Among 11 crystals that contain tungsten, we look for a product of resistivity and mean free path of 9.26 ×10⁻¹⁶ Ω m², within 0.40 ×10⁻¹⁶ Ω m², by computing one candidate at a time with r2SCAN in the unnamed code.

The table below gives the Fermi velocity of every candidate from earlier calculations.

```
candidate	mean Fermi velocity (×10⁵ m/s)
WMoN2 (P3m1)	3.79
IrRuWMo (Pmmm)	6.29
TiCuRhW (P4mm)	2.84
VWCO (R3m)	4.44
TiCuPtW (P4mm)	2.24
WGeC2 (R3m)	4.23
VWCN (P3m1)	2.95
TaW (CsCl type)	6.95
TiCuIrW (P4mm)	2.70
NbWC2 (P-6m2)	3.80
WMoC (R3m)	6.09
```

The choice of candidates follows a trend seen in earlier results for crystals that contain tungsten. In these, a higher Fermi velocity usually comes with a smaller product of resistivity and mean free path.

Our first calculation, for IrRuWMo, gives 5.96 ×10⁻¹⁶ Ω m². A lower Fermi velocity should raise the result, so we calculate WMoC, with 6.09 ×10⁵ m/s, and find 8.51 ×10⁻¹⁶ Ω m². The result lies below the target, which points to VWCO with its lower Fermi velocity of 4.44 ×10⁵ m/s. It yields 9.44 ×10⁻¹⁶ Ω m². VWCO meets the target with 9.44 ×10⁻¹⁶ Ω m², after three runs.